This report tracks a search for the strain along [0001] under uniaxial stress that brings the transverse strain of ScAl2GaO6 (P-3m1) to −0.659 % within 0.080 %, using PBEsol in VASP. Runs are possible only at -3, -1.5, +1.5 and +3 %.

Run 1 at +1.5 % gives −0.365 %. The value so far is too high. Since a crystal that is stretched in one direction usually shrinks across it, the next run used +3 %, which gave −0.692 %. The result meets the target of −0.659 % within tolerance, and the search is complete.